Biaxial strain in the (0001) plane as a means to set the in-plane stress of HfN (NiAs type)

Using UPET 0.3.1 with PET-OMat-S, we search for the biaxial strain in the (0001) plane that brings the in-plane stress of HfN (NiAs type) to 2.4 GPa within 0.5 GPa. Calculations are available only at -1, -0.5, +0.5 and +1 %.

We begin at +1 % and obtain 5.3 GPa. The current value is too high, and more stretching needs more tensile stress. The search therefore moves to -0.5 %, with -2.8 GPa. The last two results, joined by a straight line, meet the target near +0.46 %. At +0.5 %, the closest available setting, the value is 2.7 GPa. With this result within tolerance, the search for 2.4 GPa ends.